### Finding the right biaxial strain in the (0001) plane for the volume per atom of BiTe (P-3m1)

At what biaxial strain in the (0001) plane does the volume per atom of BiTe (P-3m1) reach 33.84 Å³, within 0.05 Å³? Calculations with LDA in CP2K answer the question. Runs were possible at a fixed set of values, namely -1.2, 0, +1.2 and +2.4 %.

The first run, at 0 %, gives 33.16 Å³.

The result is too low. Basic physics says that stretching a crystal usually gives it more volume. This makes +2.4 % the sensible next setting. It returns 33.86 Å³.

That counts as a match for 33.84 Å³. The search stops after two runs.